We searched for the strain along [11-20] under uniaxial stress that brought the volume per atom of ZnCdTeSe (P3m1) to 28.013 Å³, to within 0.010 Å³, using Stillinger-Weber calculations in LAMMPS. Only a fixed set of settings was available for the simulations: 0, +0.8, +1.6 and +2.4 %.

At +2.4 %, the starting point, the result was 28.090 Å³.

The value so far was too high. Since stretching a crystal usually gives it more volume, the next run used +1.6 %, which gave 28.010 Å³.

That was close enough to 28.013 Å³, and the search ended after two runs.

An interpolation between the runs put the exact value of 28.013 Å³ at about +1.630 %.